To identify a crystal with a maximum zone-centre phonon frequency without LO shift of 839 cm⁻¹ (tolerance 20 cm⁻¹) among 10 crystals of three elements, PBEsol calculations were run in the unnamed code for one candidate at a time.

The following table gives the mean atomic mass of each candidate, which was available beforehand.

```
candidate  structure  mean atomic mass (u)
MnAl2Si     P6_3/mmc                  34.2
ZrW2N3        I4/mmm                  83.5
TiAlW2        P4/mmm                 110.6
GaIn3As4          Cm                  89.2
Y2Sc2O        P4/mmm                  56.7
Si4GeC5          I-4                  24.5
Ta3GaRu2      P4/mmm                 135.8
FeRu2Pb      Heusler                 116.3
Ga2HgSe2        C2/m                  99.6
TaW2N3           R32                  98.4
```

The choice was guided by earlier results for crystals of three elements, in which a higher mean atomic mass mostly went with a lower maximum zone-centre phonon frequency without LO shift.

The search began with TiAlW2, which gave 358 cm⁻¹.

The next candidate, Si4GeC5, was chosen for its lower mean atomic mass of 24.5 u, because the previous value was too low. It gave 843 cm⁻¹.

This matched the target of 839 cm⁻¹ within the tolerance, so this crystal was the one being looked for.